The question for this entry: at which thickness of a film with (11-20) faces does the ionisation energy of GaAlAs2 (P3m1) reach 5.642 eV, within 0.020 eV? We answer it with HSE06@PBE calculations in GPAW. The atomic positions and cell shapes used here were obtained earlier with PBEsol. Calculations can be done at 4, 6, 8 and 10 Å, and at no other setting.

A first calculation at 4 Å yields 6.049 eV. With the first run at an end of the range and its value too high, there is just one side left to search. Next in line is 8 Å, giving 5.716 eV. Since the last step fell short, the next setting is 10 Å, beyond it. It yields 5.649 eV. That meets the target of 5.642 eV within the tolerance, so no further runs are needed.